The aim was to find which of 10 crystals that contain lanthanum had a band gap of 6.672 eV, within 0.300 eV. The band gap was calculated for one candidate at a time with HISS in the unnamed plane-wave code. For each candidate, the mean nearest-neighbour distance from earlier calculations is given here.

```
candidate   structure  mean nearest-neighbour distance (Å)
La2NiO4        I4/mmm                                 2.13
LaPbO          P4/nmm                                 2.65
LaY3O6             Cm                                 2.26
LaSnO          P4/nmm                                 2.61
La4Sn3PbO4       I4mm                                 2.62
LaYO3            C2/m                                 2.29
LaGaO3           R-3c                                 2.05
La2SnPbO2        P4mm                                 2.63
La2TaN3O         Immm                                 2.14
La3YO6             Cm                                 2.34
```

Earlier results for crystals that contain lanthanum showed that those with a larger mean nearest-neighbour distance mostly had a smaller band gap. This guided the choice of candidates. The first calculation, for La4Sn3PbO4, gave a band gap of 0.000 eV. The value fell short of the target, so the search moved to a smaller mean nearest-neighbour distance, taking La2NiO4 (2.13 Å). It gave 3.248 eV. The result was below the target, and the next candidate was chosen with a smaller mean nearest-neighbour distance. This was LaGaO3 (2.05 Å), which gave 6.768 eV. With this, the crystal matching 6.672 eV had been found, after three runs.